For KCrP2S7 (C2), the distance to the site's neighbours should come to 2.039 Å, within 0.010 Å. Calculations with PBE in the unnamed code determine the share of S replaced by As needed. Calculations are available only at the following settings: 0, 4.76, 7.14 and 14.29 %.

At 14.29 %, the result is 2.292 Å. Starting at an extreme setting gave a value above the target. The remaining candidates therefore all lie on one side, and 4.76 % is tried next. The result is 2.286 Å. The last step did not go far enough. At 0 % the result is 2.038 Å. This lies within the tolerance of the target, so the search ends after three runs.